The task is to find the strain along the line at right angles to a shortest lattice vector under uniaxial stress at which ZrHfO4 (single layer) has a band gap of 4.45 eV, within 0.01 eV. The runs use PBEsol in VASP 6.6.1. Runs can be made only at -1, 0, +1 and +2 %. Settings in between cannot be run.

The first run is at 0 %. It gives 4.51 eV. A second run is needed to find the direction, since the value is too high. At +2 % it gives 4.39 eV. Draw a straight line through the last two results. It meets the target at roughly +1.0 %. Next run: +1 %, giving 4.46 eV. That meets the tolerance, and the search stops after three runs.